## Finding the share of In replaced by Al that gives In2CuAuTe4 (I-4) a chosen lattice parameter c

At which share of In replaced by Al does the lattice parameter c of In2CuAuTe4 (I-4) reach 6.1422 Å, to within 0.0090 Å? Calculations with r2SCAN in VASP answer the question. The available runs cover 0, 25, 50, 75 and 100 % and nothing in between.

The search opens at 25 %, where the result is 6.2779 Å.

That is too high, and a single run does not show which way to go, so a second run follows at 0 %. It gives 6.3304 Å.

A linear estimate from the last two results points to about 90 %. We run the nearest available setting, 100 %, and get 6.1465 Å.

This lies close enough to the target to end the search.